## Target Debye temperature among crystals of space group Cm that contain arsenic

Target: Debye temperature of 288.7 K (tolerance 10.0 K). Candidates: 12 crystals of space group Cm that contain arsenic. Method: PBE, the unnamed code, one candidate per run.

Earlier calculations give the following volume per atom for each candidate.

| candidate | volume per atom (Å³) |
|---|---|
| Al5GaSb2As4 | 25.559 |
| Al3GaSbAs2P | 24.370 |
| Ca2Mg4As3N | 21.453 |
| AlGa2InSbAs3 | 26.565 |
| AlGaIn2AsP3 | 24.134 |
| K4Na2Al2AsP3 | 26.333 |
| Al3In3Bi3As2P | 30.751 |
| Ca2Be4As3P | 17.327 |
| Ca2Be4AsP3 | 16.449 |
| AlGa2InAs4 | 25.025 |
| Al4SbAs2P | 24.325 |
| Al3In3Bi3AsP2 | 30.186 |

Trend used for selection, valid for crystals of space group Cm that contain arsenic: a larger volume per atom usually goes with a lower Debye temperature, according to earlier results. Ca2Mg4As3N is calculated first. Result: 364.8 K. The value is too high. Al3GaSbAs2P, whose volume per atom is larger at 24.370 Å³, is calculated next and gives 357.8 K. Since the value is above the target, AlGa2InSbAs3 is chosen for its larger volume per atom (26.565 Å³). Result: 284.6 K. Search complete: this crystal meets 288.7 K.